At which biaxial strain in the (100) plane does the density of LiAgBrCl (P4/mmm) reach 4.599 g/cm³, within 0.010 g/cm³? We answer this with PBE+D3 calculations in CP2K 2026.2. The settings you can choose from are -2.4, -1.2, 0, +1.2 and +2.4 %, and nothing in between can be run.

The first run, at 0 %, gives 4.495 g/cm³.
At this point the result is too low, and stretching a crystal usually lowers its density. The search therefore continues with -2.4 %, which yields 4.596 g/cm³.
We are within the tolerance now, so the search stops here after two runs.